## Using biaxial strain in the (0001) plane to adjust the density of BN (P6_3/mmc)

Calculations with rVV10 in Quantum ESPRESSO are used to answer one question: at which biaxial strain in the (0001) plane does BN (P6_3/mmc) reach a density of 2.16 g/cm³, within 0.01 g/cm³? Only a fixed set of settings can be run: -2, -1, 0, +1 and +2 %.

The search begins at 0 %, and this run gives 2.25 g/cm³. Here the result is too high. Since stretching a crystal usually lowers its density, we can tell where to look rather than guess. The next run uses +1 %, and it yields 2.20 g/cm³. A linear estimate from the last two runs puts the target at about +1.8 %. The closest setting we can use is +2 %, and it gives 2.16 g/cm³. At +2 % we obtain 2.16 g/cm³, and the target is met. In total the search took three runs.

Here are all the runs from this text, set out in order. The first row is the first run made.

```
strain (%),density (g/cm³)
0,2.25
1,2.20
2,2.16
```